Searching crystals of space group Pm that contain sulfur for a target bulk modulus

Which of 12 crystals of space group Pm that contain sulfur has a bulk modulus of 82.1 GPa, within 1.0 GPa? The bulk modulus is calculated for one candidate at a time. The calculations use Stillinger-Weber in LAMMPS.

Earlier calculations give the mean nearest-neighbour distance of each candidate. The table lists them.

| candidate | mean nearest-neighbour distance (Å) |
|---|---|
| Zn5Hg3S8 | 2.376 |
| Cd2Hg2Te3S | 2.669 |
| Zn2Hg2Te3S | 2.570 |
| Hg4Se3S | 2.586 |
| Zn7CdTe4Se2S2 | 2.505 |
| Cd4Hg4SeS7 | 2.535 |
| ZnCd3Te2SeS | 2.563 |
| Zn7HgS8 | 2.350 |
| Zn2Hg2SeS3 | 2.422 |
| Zn4TeSe2S | 2.435 |
| Zn8Te3Se2S3 | 2.446 |
| Zn8Cd2Te3Se4S3 | 2.460 |

Earlier results for crystals of space group Pm that contain sulfur show a trend. Those with a larger mean nearest-neighbour distance mostly have a lower bulk modulus. This guides the choice. The first calculation is for Hg4Se3S. It gives a bulk modulus of 55.4 GPa. That is too low. So the next crystal should have a smaller mean nearest-neighbour distance. The choice is Zn2Hg2SeS3, with a mean nearest-neighbour distance of 2.422 Å. It gives 72.0 GPa. Too low. The next candidate needs a smaller mean nearest-neighbour distance. That is Zn7HgS8, at 2.350 Å. Its result is 81.9 GPa. The search ends here. This crystal is the one sought.